This entry records a search for the biaxial strain in the (001) plane that brings the density of CuAg11Sn4 (Pmm2) to 9.30 g/cm³, with a tolerance of 0.02 g/cm³. Each run uses PBE in VASP. Runs can be carried out at -2.4, -1.2, 0, +1.2 and +2.4 %, and nowhere in between.

The first run, at +2.4 %, gives 9.21 g/cm³. At this stage the result is too low. It is known that stretching a crystal usually lowers its density, so the search moved to 0 %, which gave 9.40 g/cm³. A linear estimate from the last two runs puts the target at roughly +1.3 %. The closest setting available is +1.2 %, and it gives 9.30 g/cm³. The result is within the tolerance, and no further runs are needed.